Which of 15 crystals that contain silicon has a band gap of 0.8 eV within 0.2 eV? Band gap is calculated one candidate at a time with HSEsol in the unnamed plane-wave code. The structures used had been relaxed with PBEsol. Each candidate with its mean atomic mass, known beforehand:

```
candidate  structure  mean atomic mass (u)
Si5SnC6         P3m1                  27.6
SiGe5N8          I-4                  35.9
YScSi2O7          C2                  27.5
HfSiC2        P6_3mc                  57.6
SiC           P6_3mc                  20.0
SnSiO4           I-4                  35.1
Lu2Si2O7        C2/m                  47.1
Si3P4           P31c                  29.7
MgSiN2          P3m1                  20.1
Si2Ge3Sn      Cmc2_1                  65.5
YScSiGeO7         P1                  31.5
Si5Sn7            C2                  80.9
SiO2          P3_221                  20.0
Co2SiGe         P2_1                  54.6
Sc2SiGeO7         Cm                  27.5
```

In earlier results for crystals that contain silicon, mean atomic masses and band gaps mostly move in opposite directions: a higher mean atomic mass usually means a smaller band gap. This guides the choice.

HfSiC2 first. Its band gap comes out as 1.6 eV. The value is above the target, so the next candidate has a higher mean atomic mass. This is Si2Ge3Sn (65.5 u), which gives 0.7 eV. Close enough to 0.8 eV, so this is the crystal sought.